Target volume per atom of Mo (bcc) by varying the pressure

We searched for the pressure that brings the volume per atom of Mo (bcc) to 15.390 Å³ within 0.010 Å³, using MS2 in GPAW. No setting other than 0, 1.5, 3 and 4.5 GPa can be run.

A first calculation at 0 GPa yields 15.479 Å³. So far the result is too high, and pressure lowers the volume per atom. The search therefore moves to 1.5 GPa, with 15.395 Å³. That is within tolerance, so no further run is needed. The search took two runs.